This part of the data set asks at which biaxial strain in its plane the mean nearest-neighbour distance of WS2 (single layer) reaches 2.420 Å, within 0.001 Å. The answer comes from calculations with PBE in VASP. The settings covered by the runs are -2, -1, 0, +1 and +2 %. No other settings can be checked with this data.

A first run is made at −2 %. It gives 2.407 Å.

At this point the value is too low. The search continues on the side given by the fact that stretching a crystal usually moves its atoms apart, which leads to 0 % and a result of 2.420 Å.

This meets the target of 2.420 Å within the tolerance. The search took two runs in total.